Here we search for the biaxial strain in the (111) plane that brings the birefringence of CaO (rock salt) to -0.004 within 0.001, using r2SCAN+D3(BJ)-ATM in the unnamed code. Our choice is restricted to -1.6, -0.8, 0, +0.8 and +1.6 %, because these are the only settings at which a run can be done.

We begin with +0.8 %, which gives -0.006. That is too low, and from a single run we cannot tell which way to go. A second run at 0 % gives 0.000. No available setting meets the target. The neighbouring settings 0 % and +0.8 % bracket -0.004, yet neither result is within the tolerance. We keep +0.8 % as the closest, with -0.006, and note that a straight line between the two results crosses -0.004 at about +0.53 %.